The aim is to find which of 13 crystals that contain aluminium has a minimum direct gap of 0.4 eV, to within 0.1 eV. The minimum direct gap is calculated for one candidate at a time with PW91 in ABINIT. All structures used here had previously been relaxed with PBEsol. The mean atomic mass of each candidate is already known and is listed below.

| candidate | structure | mean atomic mass (u) |
|---|---|---|
| Al3In2As2P3 | R3m | 55.3 |
| GaAl3N4 | Cm | 25.8 |
| GaAlP2 | R3m | 39.7 |
| InAlN2 | R3m | 42.5 |
| Al3InO6 | R3 | 29.2 |
| GaAlP2 | Cm | 39.7 |
| GaAl3As4 | P3m1 | 56.3 |
| Al3GaO6 | R3 | 24.7 |
| ScAlInN3 | P3m1 | 38.1 |
| Al2Ga3InN6 | Cm | 38.5 |
| Al2GaSb3 | P3m1 | 81.5 |
| RbAlH8N4 | P4/n | 12.6 |
| YScAlN3 | Amm2 | 33.8 |

Earlier results for crystals that contain aluminium show that those with a higher mean atomic mass mostly have a smaller minimum direct gap, which guides the choice of candidate.

First, GaAl3N4 is calculated: 3.5 eV.

The result exceeds the target, so a crystal with a higher mean atomic mass is needed. GaAl3As4, with 56.3 u, gives 1.1 eV.

Too high, so Al2GaSb3 is chosen next for its higher mean atomic mass of 81.5 u. Its result is 0.5 eV.

This is the crystal being sought, so the search ends here.